Which pressure gives Sn (I4_1/amd) a change in volume per atom of -5.68 %? The tolerance is 0.40 %. Runs with PBEsol in the unnamed code settle this. Only the settings 2, 4, 6 and 8 GPa are available for runs.

At 2 GPa the result is -3.22 %.
The first setting tried was the outermost one available. The value it produced was too high. Only one direction is left open. The next run uses 4 GPa and returns -5.93 %.
This is close enough to the target. No further runs are needed.
Interpolation between the runs puts exactly -5.68 % at about 3.82 GPa.